A wanted maximum zone-centre phonon frequency without LO shift among crystals that contain scandium

One candidate at a time, PW91 calculations in SIESTA 5.4.2 give the maximum zone-centre phonon frequency without LO shift of 12 crystals that contain scandium until one reaches 588 cm⁻¹, within 20 cm⁻¹. For all candidates, the mean atomic mass is available beforehand:

```
candidate    structure  mean atomic mass (u)
ScN          rock salt                  29.5
ScAu2           I4/mmm                 146.3
ScAl2      cubic Laves                  33.0
MgSc2Al        Heusler                  35.3
ScAlO3             R3c                  24.0
ScAg2           I4/mmm                  86.9
ScCu2           I4/mmm                  57.3
Sc2PCl3         P4/mmm                  37.9
YSc2N3           P-3m1                  36.8
ScInO3        P6_3/mmc                  41.6
ScN           P6_3/mmc                  29.5
Sc3InN4         P4/mmm                  38.2
```

In earlier results on crystals that contain scandium, mean atomic masses and maximum zone-centre phonon frequencies without LO shift mostly move in opposite directions: a higher mean atomic mass, a lower maximum zone-centre phonon frequency without LO shift. That guides the choice.

ScAlO3 comes first, with a maximum zone-centre phonon frequency without LO shift of 682 cm⁻¹. To bring the value down, the next candidate has a higher mean atomic mass: Sc3InN4 (38.2 u). It returns 603 cm⁻¹. The search ends here, after two runs. This crystal is the one sought.